There are 13 crystals of space group I4/mmm to choose from. We want one whose volume per atom is 16.64 Å³, within 0.40 Å³, and we calculate one candidate at a time with PBEsol in VASP.

We start from what is known. The following table lists the mean atomic mass of each candidate.

| candidate | mean atomic mass (u) |
|---|---|
| NbVGa2Pb4O12 | 65.2 |
| In3Au8Pd4Bi | 159.7 |
| ScCo2Si2 | 43.8 |
| Mn3Ga2Co6Si | 57.2 |
| Ag3ClF2 | 66.2 |
| Al4Rh3 | 59.5 |
| Li2PdH2 | 24.5 |
| V3Pt4 | 133.3 |
| La2CuS4 | 67.1 |
| TaAl2Co | 73.5 |
| CsMn2P2 | 60.9 |
| Sr5CaBi2N2 | 92.4 |
| ZnRe2 | 145.9 |

We can make use of earlier results for crystals of space group I4/mmm. In those, the mean atomic mass and the volume per atom mostly rise together, so a higher mean atomic mass points to a larger volume per atom. We start the search with Mn3Ga2Co6Si and obtain 11.02 Å³. The value is below the target. We therefore choose Sr5CaBi2N2, which has a higher mean atomic mass of 92.4 u, and obtain 26.95 Å³. The last two results define a straight line. It reaches the target at a mean atomic mass of roughly 69.6 u, so we take La2CuS4, with 67.1 u. The result is 20.96 Å³. We are above the target, so the next crystal should have a lower mean atomic mass. Al4Rh3 fits, with 59.5 u, and gives 14.58 Å³. Too low. To bring the value up, we move to a higher mean atomic mass. The next candidate is NbVGa2Pb4O12 with 65.2 u, and it gives 12.05 Å³. For NbVGa2Pb4O12 the value went the wrong way, although the rule of thumb said otherwise. The mean atomic mass alone does not decide the outcome, and we continue. We are below the target, so the next crystal should have a higher mean atomic mass. Ag3ClF2 fits, with 66.2 u, and gives 16.50 Å³. This crystal meets the target of 16.64 Å³. The search took six runs.